# Reaching a target density in NiAs2 (Pnnm) by varying the biaxial strain in the (001) plane

We want the biaxial strain in the (001) plane at which NiAs2 (Pnnm) has a density of 7.13 g/cm³. A deviation of up to 0.01 g/cm³ is acceptable. The calculations use PBEsol in Quantum ESPRESSO 7.5. Runs are available only at 0, +0.8, +1.6 and +2.4 %.

The starting point is +1.6 %. There the value is 7.08 g/cm³.

At this point the value is too low. A known fact helps here: stretching a crystal usually lowers its density. It points the search toward 0 %. The value for 0 % is 7.19 g/cm³.

Draw a straight line through the last two results. It meets the target near +0.87 %. We run the nearest setting, +0.8 %, and get 7.13 g/cm³.

With 7.13 g/cm³ at +0.8 %, the target of 7.13 g/cm³ is met. The search ends after three runs.